This report tracks a search: we vary the share of In replaced by Ga for In (I4/mmm) until its mean nearest-neighbour distance reaches 2.888 Å within 0.020 Å, calculating with HSE06 in the unnamed code. At present the workflow accepts just the settings 0, 37.5, 50, 87.5 and 100 %.

Our first run uses 50 % and returns 3.097 Å.

Since the value is too high and one point gives no direction, we make a second run at 87.5 %. It yields 2.939 Å.

A linear estimate from the last two runs puts the target near 100 %. We run the nearest available setting, 100 %, and get 2.880 Å.

That meets the tolerance, and the search for 2.888 Å ends here.